**A search over crystals that contain magnesium for a chosen band gap**

We search 13 crystals that contain magnesium for a band gap of 2.818 eV, allowing a deviation of 0.200 eV. The calculations, one candidate at a time, use r2SCAN in VASP. The crystal structures used here had been relaxed beforehand with PBEsol. To guide the choice, the table below lists the mean atomic mass of each candidate, which is already known.

```
candidate       structure  mean atomic mass (u)
Mg2BeCd4Se7           R3m                  75.7
Mg5CdO6                R3                  27.5
MgTiCdSnO6             R3                  39.9
Mg2HfSnO6          P4/mmm                  44.2
CaMgO4             P2_1/c                  21.4
MgSc4ZnSe8          F-43m                  64.4
NaMgHI2              P2/m                  60.4
Mg5TeS4               R3m                  37.7
MgCuSb       half-Heusler                  69.9
MgZnSi2O6              R3                  24.2
Mg3CdI2N2            Cmm2                  58.4
MgHgTeSe              R3m                 107.9
Mg2BiSbN4           I-4m2                  54.4
```

For crystals that contain magnesium, earlier results suggest that a higher mean atomic mass mostly goes with a smaller band gap. This trend helps us decide which candidate to try next. Our first choice is Mg5TeS4. Its band gap is 1.760 eV. Because the value is below the target, we look for a lower mean atomic mass and take CaMgO4 (21.4 u). Its result is 4.127 eV. A straight line through the last two results puts the target at a mean atomic mass of about 30.4 u. Of the candidates left, Mg5CdO6 is closest, at 27.5 u. It gives 2.940 eV. This crystal is therefore the one we were looking for, and the search ends here.